## Which thickness of a film with (010) faces gives YCoC2 (Amm2) the work function I want

The question here is which thickness of a film with (010) faces gives YCoC2 (Amm2) a work function of 3.82 eV, within 0.01 eV. I calculated it with revPBE in GPAW 26.7.0. I used structures that had already been relaxed with PBE. The only settings available for runs are 4.5, 6.8, 9 and 11.3 Å.

First run: 9 Å, result 3.96 eV. Since the result is too high and I could not yet tell which way to move, I tried 6.8 Å: 3.93 eV. I kept going the same way, to 4.5 Å, and got 3.82 eV. This meets the target of 3.82 eV within the tolerance, and I stopped after three runs.